## Adjustment of biaxial strain in the (001) plane to reach the required volume per atom of CuBiO2 (P2_1/m)

The task was to find the biaxial strain in the (001) plane at which the volume per atom of CuBiO2 (P2_1/m) reached 15.63 Å³, within 0.01 Å³. This was determined with PBEsol calculations in ABINIT 10.8.3. Only the settings -2.25, -1.5, -0.75 and 0 % were available for runs.

The search started at 0 %, which gave 15.89 Å³. It was known that stretching a crystal usually gives it more volume. As the current value was too high, the search moved to -0.75 %, which gave 15.80 Å³. A linear estimate from the last two results put the target at about -2.17 %. The run was made at -2.25 %, the closest setting, and gave 15.64 Å³. At -2.25 %, the value of 15.64 Å³ was within tolerance, and the search ended after three runs.